We want the pressure at which TaVO5 (P2_1/m) has a volume per atom of 12.6 Å³, with a tolerance of 0.1 Å³. Each run is a MACE-MPA-0 calculation in MACE. For this question, the set of allowed settings is fixed: 0, 5, 10 and 20 GPa.

At 0 GPa, the first run gives 13.4 Å³.

The next run uses 5 GPa and gives 13.0 Å³. This choice follows from two facts: the value so far is too high, and pressure lowers the volume per atom.

A straight line through the last two runs reaches the target at about 10.0 GPa. The nearest available setting is 10 GPa, and it gives 12.6 Å³.

This is within the tolerance, so the search ends.